I am looking for a crystal among 12 crystals of space group Pmm2 that contain phosphorus whose band gap is 1.28 eV, within 0.06 eV. Each candidate is calculated in turn with PBE in Quantum ESPRESSO.

Earlier calculations already give the formation energy for every candidate. These values are collected in the following table.

```json
[
  {"candidate": "Al5GaAsP5", "formation energy (eV/atom)": -0.57},
  {"candidate": "AlAuPt10AsP", "formation energy (eV/atom)": -0.32},
  {"candidate": "In4SbAsP2", "formation energy (eV/atom)": -0.18},
  {"candidate": "Mg4PTe2Br", "formation energy (eV/atom)": -0.83},
  {"candidate": "Al4SbP3", "formation energy (eV/atom)": -0.48},
  {"candidate": "Al7GaAs4P4", "formation energy (eV/atom)": -0.53},
  {"candidate": "Ga3InAs3P", "formation energy (eV/atom)": -0.32},
  {"candidate": "Al5GaP6", "formation energy (eV/atom)": -0.60},
  {"candidate": "Ga3InSbP3", "formation energy (eV/atom)": -0.26},
  {"candidate": "InSbAsP", "formation energy (eV/atom)": 0.01},
  {"candidate": "GaBSbP", "formation energy (eV/atom)": 0.11},
  {"candidate": "Zn4PTe2Br", "formation energy (eV/atom)": -0.44}
]
```

The choice is guided by earlier results for crystals of space group Pmm2 that contain phosphorus. In these, crystals with a higher formation energy mostly have a smaller band gap.

Starting with Al5GaAsP5, the band gap is 1.45 eV. Above target. The next choice is Al4SbP3, with a higher formation energy of −0.48 eV/atom, giving 0.54 eV. A linear estimate from the last two results gives a formation energy of about −0.55 eV/atom. The closest remaining candidate is Al7GaAs4P4 (−0.53 eV/atom). Its result is 1.28 eV. This is the crystal that was looked for, so the search ends here.